## The biaxial strain in the (11-20) plane needed for a given mean nearest-neighbour distance of AlGa2P2N (P3m1)

This section finds the biaxial strain in the (11-20) plane at which the mean nearest-neighbour distance of AlGa2P2N (P3m1) comes to 2.125 Å, within 0.001 Å, using calculations with PBE+D3(BJ) in GPAW. Calculations are available only at -1.5, -1, -0.5 and 0 %.

At -0.5 %, the first calculation gives 2.139 Å.

The value found up to this point is too high. Stretching a crystal usually moves its atoms apart, so the search moves to -1.5 %, where the result is 2.125 Å. The target is reached within the tolerance, and the search finishes here.